**Locating a wanted minimum direct gap among crystals of space group R3m**

For 12 crystals of space group R3m I look for a minimum direct gap of 0.903 eV, allowing 0.080 eV. The minimum direct gap is calculated in VASP with optB86b-vdW, one candidate after another. Before these calculations I relaxed the crystal structures with a different method, PBEsol.

I list the candidates with their mean atomic mass, which is known in advance.

```
candidate	mean atomic mass (u)
ZnCdSeS	72.21
SrCaTi2O6	31.94
Si3SnO8	27.58
Ge2TeS	76.23
CaTi2PbO6	43.90
AlInAs2	72.91
CsGeI3	117.25
VGaC2	36.17
GeTe	100.11
BaCaTi2O6	36.91
InAlN2	42.45
GaIn6P7	69.68
```

I choose candidates with the help of earlier results for crystals of space group R3m: in these, the mean atomic mass and the minimum direct gap mostly move in opposite directions, so a higher mean atomic mass points to a smaller minimum direct gap. The first candidate is GaIn6P7, and its minimum direct gap comes out as 0.461 eV. Too low. I therefore pick InAlN2, whose mean atomic mass is lower at 42.45 u, and obtain 0.887 eV. The search is complete after two runs, since this is the crystal sought.